# Which biaxial strain in its plane gives Sb4Te3Se3 (single layer) the band gap we want

What biaxial strain in its plane puts the band gap of Sb4Te3Se3 (single layer) at 0.709 eV? Within 0.010 eV is good enough. We try settings one by one with r2SCAN in GPAW 26.7.0. Runs are possible at 0, +1.5, +3 and +4.5 %. That's the full list.

The first run is at +1.5 %, and it gives 0.758 eV.
The value is too high. To see which way it moves, we need a second run. At 0 % it's 0.846 eV.
Draw a straight line through the last two runs. It hits the target at about +2.3 %. The nearest setting we can use is +3 %. There we get 0.683 eV.
+1.5 % and +3 % are neighbours. The target of 0.709 eV lies between their results. Neither result is within the tolerance, though. The closest is +3 %, with 0.683 eV. A straight line between the two reaches 0.709 eV at about +2.5 %.